Finding the biaxial strain in the (10-10) plane that gives AlSb (wurtzite) a chosen density

This section finds the biaxial strain in the (10-10) plane at which AlSb (wurtzite) has a density of 4.253 g/cm³, within 0.006 g/cm³. The runs use PBEsol in VASP 6.6.1. Values can be obtained at -2.25, -1.5, -0.75 and 0 %, but not in between.

The first run, at 0 %, gives 4.212 g/cm³. So far the value is too low. It is known that stretching a crystal usually lowers its density. The search therefore moves to −1.5 %, which gives 4.296 g/cm³. By a linear estimate from the last two runs, the target lies at about −0.73 %. The next run is at −0.75 %, the closest setting. It gives 4.254 g/cm³. The result is close enough to the target. The search took three runs.